Task for TiAl (WC type): tune the biaxial strain in the (0001) plane until the volume per atom hits 17.323 Å³, within 0.040 Å³. All runs use PET-OMat-S in UPET. The setup allows runs at 0, +1, +2 and +3 % and at no other settings.

Starting point 0 %. Result: 16.620 Å³. The value so far is too low. Since stretching a crystal usually gives it more volume, the next run moves to +1 %, which gives 16.864 Å³. The linear estimate from the last two runs points to +2.9 %. We run at +3 %, the closest setting we have, and get 17.321 Å³. The value is close enough to 17.323 Å³, so the search closes after three runs.

The following table collects the runs above in chronological order.

```
strain (%)  volume per atom (Å³)
0                         16.620
1                         16.864
3                         17.321
```